Search among crystals that contain zirconium for a given shear modulus

Among 12 crystals that contain zirconium, one with a shear modulus of 134.42 GPa within 5.00 GPa is sought. PET-MAD-S 1.6 calculations in UPET 0.3.1, one candidate at a time. Earlier calculations give the formation energy of each candidate:

\begin{tabular}{lrr}
\hline
candidate & structure & formation energy (eV/atom) \\
\hline
ZrTaV4 & F-43m & -0.01 \\
Zr3HfTiN5 & Cm & -1.95 \\
ZrNb3N4 & C2/m & -1.36 \\
ZrHf5C2N4 & Cmmm & -1.70 \\
ZrHfH4 & Fd-3m & -0.56 \\
ZrHfTi2N4 & R-3m & -1.94 \\
Zr4HfV2N7 & Cm & -1.69 \\
Zr2Hf2CN2 & I-4m2 & -1.49 \\
ZrHf3Si4 & Pm & -0.89 \\
Zr4Hf4C3N5 & Cm & -1.69 \\
Zr3Nb5Si8 & Pm & -0.78 \\
ZrTi2MoC4 & P2/m & -0.77 \\
\hline
\end{tabular}

The search is guided by earlier results for crystals that contain zirconium: where the formation energy is higher, the shear modulus is mostly lower.

Candidate 1 is ZrHf3Si4, with a shear modulus of 89.96 GPa. Below the target, so a lower formation energy is tried next. Zr2Hf2CN2, at -1.49 eV/atom, gives 138.12 GPa. Close enough to 134.42 GPa, so this is the crystal sought.